We want the share of Si replaced by Ge at which Si3Sn (P3m1) has a lattice parameter a of 4.132 Å, within 0.002 Å. The calculations for this are done with GFN1-xTB in tblite. For this question, the runs are limited to 0, 33.3, 66.7 and 100 %. Other settings cannot be computed here.

Our first run is at 100 %. It gives 4.187 Å. Here is what we know so far: the first run used the end of the range, and its value is too high. The remaining settings all lie on one side of it. Trying 66.7 % next, we get 4.133 Å. Good, that lies within the tolerance of the target value. The search ends here.